## Screening crystals that contain arsenic by band gap

There are 13 crystals that contain arsenic to choose from, and the one wanted has a band gap of 2.080 eV, to within 0.090 eV. Its band gap is found by calculations with LAK in VASP, done for one candidate after another. Before these calculations, the crystal structures were relaxed with PBEsol, which is another method. For every candidate, the mean atomic mass is already available, as shown below.

| candidate | structure | mean atomic mass (u) |
|---|---|---|
| BaNaCeAsO6 | F-43m | 47 |
| TaNbAs2P2 | Cm | 81 |
| TaPb2AsO6 | Amm2 | 77 |
| Ga2InBiAs2 | P3m1 | 102 |
| Al3InAs2P2 | Pmm2 | 51 |
| NiAsSe | Immm | 71 |
| Ga3AsPN | Cm | 55 |
| GaInAs2 | P3m1 | 84 |
| In4Sb3As | R3m | 112 |
| AlIn6As3P4 | R3m | 76 |
| Ca3AsPO8 | R3m | 27 |
| Al2In2AsP3 | P3m1 | 56 |
| AlIn2AsP2 | I-4m2 | 66 |

For crystals that contain arsenic, previous calculations suggest that a higher mean atomic mass usually goes together with a smaller value of the band gap. The search made use of this trend. The search starts with TaPb2AsO6, which gives 1.021 eV. This is too low, so the next candidate has a lower mean atomic mass: Al2In2AsP3, with 56 u. It gives 2.138 eV. The result is within the tolerance, which means this crystal is the answer, found after two runs.